## The mean nearest-neighbour distance of Th2Cu (I4/mcm) as a function of thickness of a film with (101) faces

To establish the thickness of a film with (101) faces that gives Th2Cu (I4/mcm) a mean nearest-neighbour distance of 2.8510 Å, within 0.0050 Å, a series of PBEsol calculations is run in the unnamed plane-wave code. Calculations are available only at 4.4, 6.7, 8.9 and 11.1 Å.

Starting at 11.1 Å, the calculation gives 2.8756 Å. A value that is too high at the very edge of the range leaves only one direction open. Accordingly, 8.9 Å is tried next, with a result of 2.8730 Å. The change was in the right direction, though insufficient. Continuing further, a run at 6.7 Å gives 2.8476 Å. This is within the tolerance of the target, and the search ends here.